At what pressure does LaScNiO4 (I4mm) have a density of 6.48 g/cm³, to within 0.01 g/cm³? I find out with calculations in VASP 6.6.1, using PBEsol. For this question I am restricted to runs at 0, 2, 4 and 6 GPa.

A first calculation at 0 GPa yields 6.26 g/cm³. The value so far is too low. Since pressure raises the density, I move to 4 GPa, which gives 6.41 g/cm³. A linear estimate from the last two runs puts the target near 5.9 GPa. I run at 6 GPa, the closest available setting, and get 6.48 g/cm³. So 6 GPa is the answer, with 6.48 g/cm³, reached in three runs.